Calculations with PBE in GPAW are used to find, among 12 crystals that contain rhodium, a crystal whose net spin moment per atom equals 1.201 μB to within 0.050 μB. Only one candidate is calculated at a time.

The candidates are listed below together with their volume per atom, taken from earlier calculations.

\begin{tabular}{lr}
\hline
candidate & volume per atom (Å³) \\
\hline
Co2NiRh (Pmm2) & 11.940 \\
CuPd2Rh3 (P-62m) & 14.366 \\
Cu2PdRh3 (P-62m) & 13.900 \\
Co3Rh (P-6m2) & 12.005 \\
Co2NiRh (P3m1) & 12.000 \\
Co3Rh (Cu3Au type) & 11.995 \\
CoRh (C2/m) & 12.771 \\
CuRh (Pmma) & 13.388 \\
NiCuRh (P3m1) & 12.607 \\
Co9RhIr2 (P-62m) & 12.095 \\
CuRh (WC type) & 13.404 \\
Fe3RhN (Pm-3m) & 11.456 \\
\hline
\end{tabular}

In earlier results for crystals that contain rhodium, the volume per atom and the net spin moment per atom mostly change in opposite directions. This relation, limited to crystals that contain rhodium, served as a guide in the search.

1. The search is started with NiCuRh, which gives 0.384 μB.
2. With the result below the target, Fe3RhN is selected next for its smaller volume per atom of 11.456 Å³. This yields 1.765 μB.
3. From a linear estimate, a volume per atom of about 11.926 Å³ is expected to give the target. The calculation is therefore performed for Co2NiRh (Pmm2) (11.940 Å³), the closest remaining candidate, giving 1.224 μB.

This is within the tolerance of the target, 1.201 μB, and this crystal is therefore identified as the one sought. The search ended after three runs.